The aim is to find the share of Ga replaced by Al at which the density of Ga2TeS2 (I4_1md) reaches 3.56 g/cm³, to within 0.05 g/cm³. This is answered with PBEsol calculations in SIESTA 5.4.2. Calculations can be run only at the following settings: 0, 25, 50, 75 and 100 %.

Run one is made at 100 % and gives 3.27 g/cm³.
Next is 75 %, which gives 3.54 g/cm³. It was chosen because the first run, at an extreme of the range, gave a value below the target, so only one side of the range was left to search.
The target is reached to within tolerance, and the search ends.